### Shear modulus among crystals of space group P3m1

Search across 14 crystals of space group P3m1. Target shear modulus: 16 GPa ± 3 GPa. Each candidate is run with SevenNet-0 in SevenNet 0.13.0.

Volume per atom of the candidates, from earlier calculations:

| candidate | volume per atom (Å³) |
|---|---|
| YScAlN3 | 11.60 |
| MgCd5Se3S3 | 27.55 |
| TaSnC2 | 15.25 |
| MgHg5Se3S3 | 28.25 |
| MgZn2Cd3Se2S4 | 24.87 |
| TaWCN | 10.93 |
| TaWMoN3 | 10.58 |
| GaBP2 | 15.63 |
| LiGa2AgO4 | 12.71 |
| MgZnSeS | 23.34 |
| AlBPN | 11.61 |
| Ta2VCN2 | 10.65 |
| Al6AsP5 | 21.25 |
| Ag2AuSn | 20.29 |

For crystals of space group P3m1, a larger volume per atom has mostly gone with a lower shear modulus in earlier results. That trend steers the selection. Run 1, MgHg5Se3S3: 11 GPa. This lies below the target. A crystal with a smaller volume per atom is tried next: MgCd5Se3S3, at 27.55 Å³. The result is 15 GPa. The result is close enough to 16 GPa, so this crystal is the one. Search finished.